Screening crystals of space group Pm-3m for a target mean nearest-neighbour distance

Among 10 crystals of space group Pm-3m, we seek one with a mean nearest-neighbour distance of 2.92 Å ± 0.04 Å, computing candidates in turn with r2SCAN using VASP 6.6.1.

The mean atomic mass, already known, is listed for each candidate:

| candidate | mean atomic mass (u) |
|---|---|
| NbSe | 85.94 |
| Sn4Te3S | 111.21 |
| Fe3SnC | 59.65 |
| Hf3TiO8 | 59.28 |
| Ga3InSb4 | 101.38 |
| LiAg2Sn | 85.35 |
| Ca3SnO | 50.99 |
| ZnCd3Te4 | 114.13 |
| Sb | 121.76 |
| Al8Pt3Ru5 | 81.65 |

Earlier results show that crystals of space group Pm-3m with a higher mean atomic mass mostly have a larger mean nearest-neighbour distance. The selection follows this trend. For Sb, the first candidate, the mean nearest-neighbour distance is 3.09 Å. Since the value lies above the target, we turn to Sn4Te3S, whose mean atomic mass is lower at 111.21 u. It gives 3.13 Å. The step to Sn4Te3S went the wrong way, showing that the mean atomic mass is not all that counts. We continue. To lower the result, the next candidate has a lower mean atomic mass: NbSe at 85.94 u, yielding 2.52 Å. A linear estimate places the target near a mean atomic mass of 102.51 u. The closest remaining candidate, Ga3InSb4 at 101.38 u, yields 2.92 Å. The search stops here: this is the crystal sought.